Choice of the pressure for a given mean nearest-neighbour distance of YH2F (P4/mmm)

At which pressure does the mean nearest-neighbour distance of YH2F (P4/mmm) reach 2.117 Å, within 0.004 Å? We answer this with PBE calculations in Quantum ESPRESSO. The choice of setting is limited to 0, 1.5, 3 and 6 GPa.

A first calculation at 0 GPa yields 2.144 Å. The current result is too high. It is known that pressure usually brings the atoms closer together. This points to 3 GPa, which gives 2.097 Å. Drawing a straight line through the last two results gives about 1.7 GPa. At 1.5 GPa, the nearest setting, the result is 2.119 Å. The result meets the target of 2.117 Å within the tolerance. The search ends after three runs.